**Search among crystals of two elements for a chosen density**

We searched 16 crystals of two elements for one with a density of 8.373 g/cm³, to within 0.500 g/cm³. Candidates were calculated one after the other with PET-OMat-S in UPET 0.3.1.

We list below the mean atomic mass of all candidates, which is known beforehand.

| candidate | structure | mean atomic mass (u) |
|---|---|---|
| Co2Pd | CdI2 type | 74.76 |
| SiGe3 | R3m | 61.49 |
| Au5Pd3 | P4mm | 163.01 |
| SiGe3 | C2/m | 61.49 |
| Sn3As4 | P6_3/m | 93.69 |
| Cd2Pt | antifluorite | 139.97 |
| NiCu3 | Cmme | 62.33 |
| CoGe2 | I4/mcm | 68.06 |
| NiCu2 | fluorite | 61.93 |
| Ti3Cu | Pm-3n | 51.79 |
| ZrAs | NiAs type | 83.07 |
| SiO2 | C222_1 | 20.03 |
| Co7Ir3 | P3m1 | 98.92 |
| Ta3C2 | P6_3/mmc | 113.37 |
| Au2Pd | Cmcm | 166.79 |
| ZnCu | Fd-3m | 64.46 |

Earlier results for crystals of two elements show that those with a higher mean atomic mass mostly have a higher density. We use this to guide the choice of candidates.

For the first candidate, Co7Ir3, the calculation yields a density of 13.407 g/cm³. This is above the target, so we turned to Ti3Cu, whose mean atomic mass of 51.79 u is lower. Its result is 5.531 g/cm³. From the last two results, a straight line suggests a mean atomic mass of about 68.80 u. The nearest candidate still available is CoGe2, with 68.06 u, and its result is 7.959 g/cm³. That matches the target of 8.373 g/cm³, so this is the crystal sought, found after three runs.